# Selecting one of the crystals that contain magnesium by its band gap

The band gap of 14 crystals that contain magnesium is not yet known. One with 1.55 eV, within 0.10 eV, is wanted. They are calculated one at a time with PBEsol in the unnamed code. The formation energy of each candidate is known from earlier calculations. The table lists it.

```json
[
  {"candidate": "LiMg14Hf (Amm2)", "formation energy (eV/atom)": 0.0525},
  {"candidate": "MgMnCu4Si2S8 (Pm)", "formation energy (eV/atom)": -0.6372},
  {"candidate": "Mg6TeS5 (C2)", "formation energy (eV/atom)": -1.3011},
  {"candidate": "Mg2SiPb (P6_3/mmc)", "formation energy (eV/atom)": 0.3367},
  {"candidate": "MgZn2Te2Se (Cm)", "formation energy (eV/atom)": -0.6084},
  {"candidate": "Mg6SeS5 (P-62m)", "formation energy (eV/atom)": -1.4280},
  {"candidate": "Mg3AsP (Cmme)", "formation energy (eV/atom)": -0.4553},
  {"candidate": "GdMgGa (P-62m)", "formation energy (eV/atom)": -0.5092},
  {"candidate": "MgHg5Te3Se3 (P3m1)", "formation energy (eV/atom)": -0.3026},
  {"candidate": "MgInPO5 (P2_1/c)", "formation energy (eV/atom)": -2.2412},
  {"candidate": "Mg3Pd3As4 (P-43m)", "formation energy (eV/atom)": -0.2969},
  {"candidate": "MgBeSi2As4 (I-4)", "formation energy (eV/atom)": -0.2021},
  {"candidate": "SrMg2 (P6_3/mmc)", "formation energy (eV/atom)": -0.1109},
  {"candidate": "Mg3Fe3As4 (P-43m)", "formation energy (eV/atom)": -0.1052}
]
```

Among crystals that contain magnesium, those with a higher formation energy mostly have a smaller band gap. Earlier results show this. The search uses it.

First comes Mg3Pd3As4, with a band gap of 0.00 eV.

The value is too low. So the next pick is Mg6TeS5, whose formation energy is lower, at -1.3011 eV/atom. It gives 2.46 eV.

By a straight line through the last two results, the target lies near a formation energy of -0.9296 eV/atom. MgMnCu4Si2S8 comes closest among the rest (-0.6372 eV/atom) and gives 0.81 eV.

The search ends without a match. The results so far and the rule behind the search put the wanted formation energy between -1.3011 eV/atom and -0.6372 eV/atom. No untried candidate falls in that range. The closest result was for MgMnCu4Si2S8, at 0.81 eV.